The aim is to find the shear strain between [110] and [001] at which SrTiO3 (cubic perovskite) attains a band gap of 3.28 eV, to within 0.01 eV. Calculations with HSE06 in VASP provide the answer. All calculations start from structures that r2SCAN had already relaxed. Runs are available at 0, +1.12, +2.25 and +3.38 % and at no other settings.

The first run, at 0 %, gives 3.31 eV. With the first run at the edge of the range and its value too high, every remaining candidate lies on one side. The search turns to +2.25 % and obtains 3.25 eV. The two most recent runs define a straight line that meets the target at about +1.1 %. The run at +1.12 %, the nearest available setting, gives 3.28 eV. With this result inside the tolerance, the search concludes.